## Adjusting the mean nearest-neighbour distance of Pb2SeS (Pmm2) by biaxial strain in the (001) plane

Using PBEsol in SIESTA 5.4.2, we look for the biaxial strain in the (001) plane at which Pb2SeS (Pmm2) reaches a mean nearest-neighbour distance of 2.89 Å, allowing a deviation of 0.01 Å. The calculations can only be run at the following settings: -4.5, -3, -1.5 and 0 %.

A first calculation at 0 % yields 3.02 Å. As stretching a crystal usually moves its atoms apart, and the present value is too high, the search moves towards -3 %. With this setting we obtain 2.93 Å.

From a straight line through the two latest points, the target should lie near -4.3 %. The closest setting available, -4.5 %, yields 2.89 Å. Since this lies within the tolerance, no further runs are needed. In total the search took three runs.